The task is to find the biaxial strain in the (100) plane at which the mean nearest-neighbour distance of YScIn2N4 (Cm) reaches 2.285 Å, within 0.002 Å. We answer this with PET-MAD-S 1.6 calculations in UPET. Calculations are limited to this set: -2, -1, 0, +1 and +2 %.

We start at 0 % and get 2.291 Å. The result so far is too high. Since stretching a crystal usually moves its atoms apart, the next run uses -2 %, which gives 2.276 Å. A linear estimate from the last two runs points to about -0.8 %. We take -1 %, the closest available setting, and get 2.284 Å. That falls within the tolerance, so the search is finished.